## Target work function: a search among films that contain silver

This workflow searches 10 films that contain silver for a work function of 4.407 eV, accepting results within 0.060 eV. Each candidate is calculated in turn with PBEsol in the unnamed code. Each candidate's mean nearest-neighbour distance has already been calculated. The values are summarised in the table below.

| candidate | crystal structure | film | mean nearest-neighbour distance (Å) |
|---|---|---|---|
| AlAg8(100) | I4/mmm | 17.1 Å | 2.794 |
| BaAg2Ge2(100) | I4/mmm | 4.6 Å | 2.685 |
| Al2In3Ag2(001) | – | 7 Å, Al at the surface | 2.827 |
| Rb2AgPdF6(100) | I4/mmm | 9.2 Å | 2.185 |
| ThAg2(11-20) | P6/mmm | 7.2 Å | 2.906 |
| TiTaAl2Ag4(110) | – | 8 Å, Ta at the surface | 2.668 |
| CuAg2Sn(100) | P2_1/m | 14.6 Å | 2.719 |
| TiAl2Ag(110) | P4/mmm | 8.1 Å | 2.747 |
| CsAgF3(100) | I4/mcm | 12.6 Å | 2.252 |
| Ni3Ag2Sn2(010) | Cm | 4.0 Å | 2.445 |

The search draws on a trend seen in earlier results for films that contain silver, where a larger mean nearest-neighbour distance mostly comes with a smaller work function.

The calculation for TiTaAl2Ag4(110), the first candidate, yields a work function of 4.553 eV. Since the value is too high, CuAg2Sn(100) is tried next because of its larger mean nearest-neighbour distance of 2.719 Å. Its result is 4.403 eV. The value is close enough to 4.407 eV, so this is the crystal required.